Matching a target maximum zone-centre phonon frequency without LO shift of HfC (rock salt) through adjustment of the pressure

Calculations with PBE in CP2K are used to find the pressure at which the maximum zone-centre phonon frequency without LO shift of HfC (rock salt) matches 481 cm⁻¹, with a tolerance of 3 cm⁻¹. Runs were possible at 0, 4, 8 and 16 GPa only, and the discussion below is confined to these settings.

As a starting point, the calculation at 0 GPa gives 424 cm⁻¹.

The value obtained at the extreme setting used first is too low. This leaves only the settings on one side to be examined, beginning with 8 GPa, for which the calculation gives 455 cm⁻¹.

Drawing a straight line through the two most recent results, the target would be met at approximately 14.7 GPa. The calculation is therefore made at 16 GPa, the nearest available setting, and gives 482 cm⁻¹.

The deviation from the target is within the tolerance. The search is accordingly complete after three runs.